The candidates are 10 crystals that contain fluorine, and the target is an elastic constant C12 of 13.2 GPa, within 1.0 GPa. Calculations with PBE in GPAW 26.7.0 treat them one at a time. Earlier calculations give the volume per atom of each candidate, listed in the table below.

```
candidate  structure  volume per atom (Å³)
ZrNiF6         Fm-3m                16.371
SrPbF4          R-3m                17.357
BaPbF4          R-3m                19.195
YF3        ReO3 type                20.791
NaCuF2        P4/mmm                12.439
KNaGeF6        F-43m                15.800
Rb2ScInF6      Fm-3m                20.190
TiTl2AgF6      Fm-3m                18.577
Cs2GaTlF6      Fm-3m                20.430
AlF3       ReO3 type                12.218
```

Within crystals that contain fluorine, those with a larger volume per atom have mostly shown a lower elastic constant C12 in earlier results, and the selection follows this rule.

Calculation starts with KNaGeF6, whose elastic constant C12 comes out at 18.2 GPa.

A value that is too high calls for a larger volume per atom, so ZrNiF6, whose volume per atom is 16.371 Å³, is calculated next, giving 28.0 GPa.

ZrNiF6 does not follow the rule of thumb, since its result lies further from the target. Factors besides the volume per atom play a part, and the search continues. The next candidate, BaPbF4, has a larger volume per atom of 19.195 Å³, chosen because the last result was too high. Its result is 45.4 GPa.

Against the rule of thumb, the value for BaPbF4 is further from the target than before. The volume per atom is therefore not all that counts, and further candidates follow. With the result above the target, the search moves to a larger volume per atom and takes YF3 (20.791 Å³), which gives 13.5 GPa.

This is the crystal that matches 13.2 GPa, found after four runs.